Task: find the biaxial strain in the (001) plane at which the mean nearest-neighbour distance of Ga3AlAs4 (Pm) reaches 2.422 Å, within 0.002 Å. Calculations use PET-MAD-S 1.6 in UPET 0.3.1. Runs are possible at -2, -1, 0, +1 and +2 % only.

We begin at +2 % and get 2.468 Å. The last result was too high. The next step follows because stretching a crystal usually moves its atoms apart. It is +1 %, which gives 2.466 Å.

The step was too small. Going further, to 0 %, gives 2.455 Å. A linear estimate puts the target near −3.0 %. The run at −2 %, the nearest available, gives 2.423 Å. The target was 2.422 Å. This result is within the tolerance, so the search stops.